Among 10 crystals of space group P4/mmm that contain oxygen, one is sought whose density equals 7.34 g/cm³ within 0.10 g/cm³. The candidates are calculated one after the other with PW91 in VASP. For each candidate, the already known mean atomic mass is listed below.

| candidate | mean atomic mass (u) |
|---|---|
| BaHf2SnO6 | 70.90 |
| CaCoO2 | 32.75 |
| Ca2ScNbO6 | 31.40 |
| Ba2ZrTiO6 | 50.97 |
| BaHf2PbO6 | 79.75 |
| CaCdO2 | 46.12 |
| LaYAl2O6 | 37.78 |
| ZnFeO2 | 38.31 |
| BaCaHf2O6 | 63.04 |
| LaLu2YO6 | 67.38 |

Since earlier results for crystals of space group P4/mmm that contain oxygen show that a higher mean atomic mass mostly accompanies a higher density, this relation serves as a guide in choosing among the candidates.

The first crystal calculated is Ca2ScNbO6, with a result of 3.92 g/cm³.

Since the value is too low, a candidate with a higher mean atomic mass is chosen, namely LaLu2YO6 (67.38 u). The calculation gives 7.55 g/cm³.

A straight line through the last two results puts the target at a mean atomic mass of about 65.30 u. Of the crystals left, BaCaHf2O6 comes nearest, with 63.04 u. It gives 7.33 g/cm³.

This crystal therefore satisfies the condition, and the search ends after three runs.